Setting the mean nearest-neighbour distance of AlInAsP (Pmm2) by adjusting the pressure

This search targets a mean nearest-neighbour distance of 2.3867 Å (within 0.0030 Å) for AlInAsP (Pmm2) by varying the pressure. All runs use PET-OMAD-S in UPET 0.3.1. Only the settings 0, 1.5, 3 and 6 GPa could be computed, so the answer has to be chosen from among them.

My first run, at 0 GPa, gives 2.4502 Å. At this point my result was too high. It is known that pressure usually brings the atoms closer together, so the next setting I chose was 3 GPa, and it yielded 2.4162 Å. The last two runs, joined by a straight line, put the target at roughly 5.6 GPa. At 6 GPa, the nearest available setting, I find 2.3875 Å. This matches the target of 2.3867 Å within the tolerance, so I stopped the search after three runs.

The table below lists all runs described above, in the order in which I performed them.

\begin{tabular}{lr}
\hline
pressure (GPa) & mean nearest-neighbour distance (Å) \\
\hline
0 & 2.4502 \\
3 & 2.4162 \\
6 & 2.3875 \\
\hline
\end{tabular}